Finding the biaxial strain in the (100) plane that gives Al2Ga6P7N (Pm) a desired mean nearest-neighbour distance

The question addressed here is at which biaxial strain in the (100) plane the mean nearest-neighbour distance of Al2Ga6P7N (Pm) reaches 2.2539 Å, within 0.0010 Å, and it is answered by MACE-MPA-0+D3(BJ) calculations in MACE. Calculations are available only at -1.6, -0.8, 0, +0.8 and +1.6 %, so the answer can be given only in terms of these settings.

A first calculation at +0.8 % gives a value of 2.2642 Å. The value obtained so far is too high, and since stretching a crystal usually moves its atoms apart, the next run was placed at 0 %, which gave 2.2579 Å.

A linear estimate from the two latest runs gives about -0.51 % for the target, and the nearest available setting, -0.8 %, produces 2.2510 Å. The search ends without a setting that meets the tolerance. The target of 2.2539 Å lies between the results at the neighbouring settings -0.8 % and 0 %, yet neither comes close enough, the nearer being -0.8 % with 2.2510 Å. A straight line between the two results would reach the target at about -0.46 %.